The question taken up next concerns NbAl3Cu3Mo (Pm): which shear strain between [100] and [010] gives it a mean nearest-neighbour distance of 2.6406 Å, to within 0.0010 Å? It is settled by calculations with PBE in VASP. Calculations are available at 0, +1.5, +3 and +4.5 % and at no other settings.

At 0 %, the starting point, the result is 2.6452 Å. The first run was placed at one end of the range of settings, and its result came out too high. Only settings on one side are left to try, so the search moves to +1.5 %, which gives 2.6400 Å. The target of 2.6406 Å is thereby met within the tolerance, after two runs in all. By interpolation between the runs, a value of exactly 2.6406 Å lies at about +1.33 %.